Finding the biaxial strain in the (0001) plane at which BaTiO3 (R3m) reaches a set volume per atom

The task is to find the biaxial strain in the (0001) plane at which BaTiO3 (R3m) has a volume per atom of 13.292 Å³, within 0.040 Å³. The runs use PET-MAD-S 1.6 in UPET. The setting must be one of -1.6, -0.8, 0, +0.8 and +1.6 %, as no other runs are possible.

To begin, 0 % is tried, giving 13.039 Å³. Next step: +0.8 %, chosen because the value is too low and stretching a crystal usually gives it more volume. This run gives 13.221 Å³. Right direction, too short a step: +1.6 % is tried next and gives 13.406 Å³. As the target of 13.292 Å³ sits between the results of the neighbouring settings +0.8 % and +1.6 % and neither is within the tolerance, no setting fits. +0.8 % is the closer of the two, at 13.221 Å³. Drawing a straight line between the two results, the target would be met at about +1.11 %.